Share of Th replaced by Hf needed for the target lattice parameter c of ThPd3 (P6_3/mmc)

We look for the share of Th replaced by Hf at which ThPd3 (P6_3/mmc) has a lattice parameter c of 9.89 Å, within 0.03 Å. All runs use r2SCAN in the unnamed plane-wave code. Runs are possible only at 0, 25, 50, 75 and 100 %.

At 100 %, the first run gives 9.22 Å. Result of the first run: too low, at the end of the range of settings. The search therefore continues on the one remaining side, with 75 %, which gives 9.41 Å. The last step went the right way but not far enough, so the next run is at 50 %, further on. It gives 9.58 Å. The last two runs, joined by a straight line, point to about 4 %. The nearest setting available is 0 %, which gives 9.90 Å. With 9.90 Å at 0 %, the target is met after four runs.

Summary of all runs so far, in the order they were made:

\begin{tabular}{lr}
\hline
share replaced (\%) & c (Å) \\
\hline
100 & 9.22 \\
75 & 9.41 \\
50 & 9.58 \\
0 & 9.90 \\
\hline
\end{tabular}